Among 12 point defects in crystals that contain selenium, we look for a change in volume per atom of 0.95 %, within 0.20 %. The change in volume per atom of each candidate is calculated in turn, with PBE+D3(BJ) in VASP 6.6.1. From earlier calculations we already know the distance to the site's neighbours of every candidate. These values are collected in the following table.

```
candidate   crystal structure                                              defect  mean distance to neighbours (Å)
NbWSe4                  P-6m2                          As-doped, cell of 24 atoms                             2.59
TiNbTe2Se2                 Pm                           I-doped, cell of 24 atoms                             2.81
WSe2                 P6_3/mmc  12.5% Ta, +0.8% biaxial strain in the (0001) plane                             2.56
W4TeSe7                    Pm                                              25% Bi                             2.94
Se                     P3_121                                             3.7% Br                             2.69
GaInTeSe                 P3m1                                            8.33% As                             2.45
Sn3Se5S                  P3m1                          Cl-doped, cell of 36 atoms                             2.81
TiSn2Se5S                P3m1                          Cl-doped, cell of 36 atoms                             2.75
Sn2Se3S                 P-3m1                                            16.7% Cl                             2.85
GaInSeS                 P-6m2                           N-doped, cell of 32 atoms                             1.97
GaInSe2                 P-3m1                          Zn-doped, cell of 32 atoms                             2.46
Zr2HfSe4S2               P3m1                           P-doped, cell of 36 atoms                             2.56
```

Earlier results for point defects in crystals that contain selenium suggest a trend: a larger distance to the site's neighbours usually comes with a larger change in volume per atom. The choice of candidates follows this trend. The first candidate is Zn-doped GaInSe2, and its change in volume per atom comes out as −1.92 %. We fell short, so next comes Se with 3.7% Br, whose distance to the site's neighbours of 2.69 Å is larger. Its result is 0.81 %. So this crystal fits the target within the tolerance, and we stop here.